The share of Ge replaced by C at which the volume per atom of Si4Ge3Sn (P3m1) reaches 20.063 Å³, within 0.500 Å³, was sought by calculations at the PBE level with the unnamed plane-wave code. Only the settings 0, 33.3, 66.7, 83.3 and 100 % can be used for the runs.

At 100 %, a value of 14.297 Å³ was obtained in the first run. A value below the target was obtained in the first run, which used a setting at one end of the range. The search is therefore continued on the one remaining side, with 66.7 %. The result is 17.186 Å³.

The last two results, joined by a straight line, place the target at about 34 %. At 33.3 %, the nearest setting available, 19.956 Å³ was obtained. The target of 20.063 Å³ is thus met within the tolerance, and the search is ended after three runs.